# Search for the thickness of a film with (0001) faces that gives AlGaO3 (R-3) a target mean nearest-neighbour distance

At which thickness of a film with (0001) faces does the mean nearest-neighbour distance of AlGaO3 (R-3) come to 1.8768 Å, within 0.0020 Å? Calculations with SevenNet-l3i5, run in SevenNet, are used to answer this. Only the settings 4.4, 8.8, 13.3 and 17.7 Å can be used for runs.

At 17.7 Å, the first result is 1.8825 Å. An extreme setting was used first and produced a result above the target. Only one side of the range is left to search. 13.3 Å gave 1.8770 Å. The target is reached within the tolerance, and the search is stopped.